Among 9 crystals of space group Pmmm that contain platinum, one is sought whose maximum atomic spin moment equals 1.86 μB, to within 0.05 μB. Candidates are calculated one after another with PBEsol, using GPAW.

Earlier calculations provide the mean nearest-neighbour distance of each candidate, as listed in the following table.

<table>
<tr><th>candidate</th><th>mean nearest-neighbour distance (Å)</th></tr>
<tr><td>FeCuPt2</td><td>2.6352</td></tr>
<tr><td>CoCu2Pt</td><td>2.5192</td></tr>
<tr><td>FePd2Pt</td><td>2.6704</td></tr>
<tr><td>MnNiPdPt</td><td>2.6379</td></tr>
<tr><td>MnFeCo5Pt</td><td>2.4707</td></tr>
<tr><td>FeNiPt2</td><td>2.6304</td></tr>
<tr><td>FeCoPdPt</td><td>2.6391</td></tr>
<tr><td>Fe2Ni2PdPt3</td><td>2.6305</td></tr>
<tr><td>CoNiCuPt</td><td>2.5618</td></tr>
</table>

In crystals of space group Pmmm that contain platinum, a larger mean nearest-neighbour distance has usually been associated with a larger maximum atomic spin moment. This observation, limited to crystals of space group Pmmm that contain platinum, guides the order in which candidates are examined.

The first calculation concerns Fe2Ni2PdPt3 and yields a maximum atomic spin moment of 3.09 μB. The value lies above the target. The next candidate is therefore CoCu2Pt, with a smaller mean nearest-neighbour distance of 2.5192 Å, and its calculation yields 1.73 μB. Since the value falls short of the target, the search turns to a crystal with a larger mean nearest-neighbour distance, namely CoNiCuPt (2.5618 Å). The result is 1.80 μB. Because this value is below the target, the next calculation concerns FeNiPt2, whose mean nearest-neighbour distance is larger, at 2.6304 Å. It returns 2.91 μB. The search ended without a match. The results obtained and the rule that guided the search indicate that the sought crystal would have a mean nearest-neighbour distance between 2.5618 Å and 2.6304 Å, yet none of the remaining candidates falls within that range. The closest result was that of CoNiCuPt, at 1.80 μB.